**Band gap of BN (P6_3/mmc) as a function of biaxial strain in the (0001) plane**

Which biaxial strain in the (0001) plane brings the band gap of BN (P6_3/mmc) to 3.206 eV? We accept results within 0.020 eV. Each run is done with Quantum ESPRESSO at the WC level. We did not relax the structures again here. They had already been relaxed with rev-vdW-DF2. The list of possible settings is fixed: -1.5, 0, +1.5 and +3 %. Runs at other settings are not possible.

Run 1 is at 0 % and gives 3.429 eV. The value is above the target. To find the direction, a second run is made at +1.5 %. The result is 3.312 eV. Drawing a straight line through the last two results gives about +2.9 %. The next run is at +3 %, the nearest option. The result is 3.195 eV. That is within the tolerance of the target. The search ends here.

Below is a record of each run. The first row is the first run made.

| strain (%) | band gap (eV) |
|---|---|
| 0 | 3.429 |
| 1.5 | 3.312 |
| 3 | 3.195 |